Among 9 crystals that contain iron, I want one whose net spin moment per atom is 2.071 μB, within 0.050 μB. I run RPBE in GPAW, one candidate after another. Structural relaxation was done separately, with PBE.

Earlier calculations give the density of states near the Fermi level of each candidate:

\begin{tabular}{lr}
\hline
candidate & DOS within 0.2 eV of the Fermi level (states/eV per atom) \\
\hline
FeGe (P2\_13) & 0.859 \\
Fe3Ni (Cu3Au type) & 1.174 \\
Fe2Co3Cu3 (P-4m2) & 0.682 \\
Fe2Co3Pt3 (P-4m2) & 0.785 \\
FeGe (NiAs type) & 0.483 \\
Fe2NiRu (P4/mmm) & 1.621 \\
Fe2Co4SiPb (R-3m) & 0.624 \\
Fe3Pd (Cu3Au type) & 1.123 \\
Fe3Pt (Cu3Au type) & 1.091 \\
\hline
\end{tabular}

Among crystals that contain iron, a higher density of states near the Fermi level has mostly gone with a larger net spin moment per atom in earlier results. This guides my choice.

First candidate: Fe2Co4SiPb. Result: 1.206 μB. That is below the target. Next is Fe3Ni, with a higher density of states near the Fermi level of 1.174 states/eV per atom. Result: 2.102 μB. That is the crystal sought. I needed two runs to find it.